Using LDA in VASP, we search for the strain along [001] under uniaxial stress at which Al2NiRu (P4/mmm) has a density of 7.170 g/cm³, to within 0.005 g/cm³. Calculations are available only at 0, +1.2, +2.4 and +3.6 %.

The first run, at 0 %, gives 7.241 g/cm³.

It is known that stretching a crystal usually lowers its density. As the result was too high, the search moved to +1.2 % and obtained 7.205 g/cm³.

From the last two runs, a linear estimate puts the target at about +2.4 %. The closest available setting is +2.4 %, which gives 7.170 g/cm³.

This result lies within the tolerance, which ends the search after three runs.

The following table summarizes all runs in the order in which they were carried out.

```
strain (%)  density (g/cm³)
0                     7.241
1.2                   7.205
2.4                   7.170
```